Candidates: 9 films with (010) faces. Target: an ionisation energy of 5.2 eV, within 0.1 eV. Method HSE06@PBE, code GPAW, one candidate per run. Structure relaxation was done separately, with r2SCAN, before these calculations. Candidates and their band gap, from prior calculations:

| candidate | crystal structure | film | band gap (eV) |
|---|---|---|---|
| Al2GaAs3(010) | Imm2 | 12.2 Å | 1.7 |
| Ga3As2P(010) | Imm2 | 5.9 Å | 1.0 |
| SrSO3(010) | P2_1/m | 10.5 Å | 5.4 |
| Cd2HgSeS2(010) | Cm | 8.3 Å | 2.0 |
| AlAgO2(010) | Pna2_1 | 6.9 Å | 2.4 |
| PbSnS2(010) | Amm2 | 10.2 Å | 1.5 |
| CaF2(010) | Pmc2_1 | 4.2 Å | 8.4 |
| ZnCdSeS(010) | Pmc2_1 | 14.1 Å | 2.3 |
| CdBiS2Br(010) | C2/m | 6.0 Å | 1.9 |

Earlier results for films with (010) faces show that those with a larger band gap mostly have a higher ionisation energy. This guides the choice. The first candidate is SrSO3(010), with a calculated ionisation energy of 6.7 eV. To bring the value down, AlAgO2(010) is taken next, with a smaller band gap of 2.4 eV. It gives 7.1 eV. Against expectation, AlAgO2(010) moved the result away from the target. The band gap is a rough guide only. Since the value is above the target, a candidate with a smaller band gap follows: PbSnS2(010), at 1.5 eV. Result: 5.2 eV. This is the crystal sought, and the search ends.